### Target Drude plasma energy for Fe (bcc): scan of pressure

At which pressure does the Drude plasma energy of Fe (bcc) reach 6.59 eV within 0.01 eV? Determined by calculations with PBE in Quantum ESPRESSO 7.5. The available settings are limited to 0, 2, 4, 6 and 8 GPa.

Starting at 6 GPa, the result is 6.74 eV. The value is too high, and the direction is not yet known. A second run at 4 GPa gives 6.70 eV. A straight line through the last two results points to about -1.5 GPa. The nearest setting, 0 GPa, gives 6.58 eV. Done: 0 GPa, 6.58 eV, after three runs.